Here the task is to find the strain along [001] under uniaxial stress that brings the density of TaW (Cmmm) to 17.83 g/cm³, with a tolerance of 0.01 g/cm³. The runs are done with MACE-MPA-0 in MACE. For this question I work with the settings -2.25, -1.5, -0.75 and 0 % only, because those are the ones at which a run can be done.

My first calculation is at -1.5 %. It gives 17.90 g/cm³. The value so far is too high. Since stretching a crystal usually lowers its density, I move to -0.75 %, which gives 17.87 g/cm³. If the value changed linearly, the target would be reached at about +0.25 %. The closest available setting is 0 %. It gives 17.83 g/cm³. This is close enough to the target of 17.83 g/cm³, and the search ends after three runs.